Screening crystals of space group Immm by band gap

Our goal is a band gap of 5.1 eV, within 0.1 eV, among 9 crystals of space group Immm. We compute the band gap of one candidate after another with G0W0@PBE in VASP. The structures come from an earlier relaxation with PBE.

For each candidate, the table gives the known mean atomic mass.

```json
[
  {"candidate": "NaO", "mean atomic mass (u)": 19},
  {"candidate": "YIn2N3", "mean atomic mass (u)": 60},
  {"candidate": "LiC", "mean atomic mass (u)": 9},
  {"candidate": "Al2InN3", "mean atomic mass (u)": 35},
  {"candidate": "SiGe3O8", "mean atomic mass (u)": 31},
  {"candidate": "Al2BN3", "mean atomic mass (u)": 18},
  {"candidate": "Al2GaN3", "mean atomic mass (u)": 28},
  {"candidate": "Si3GeO8", "mean atomic mass (u)": 24},
  {"candidate": "Zr3GeO8", "mean atomic mass (u)": 40}
]
```

Among crystals of space group Immm, a higher mean atomic mass mostly goes with a smaller band gap, according to earlier results. This guides our next pick.

We start with Al2InN3, whose band gap comes out at 3.4 eV. The result falls short, so we pick NaO, whose mean atomic mass is lower at 19 u. We obtain 5.0 eV. This crystal meets the requirement, and we end the search.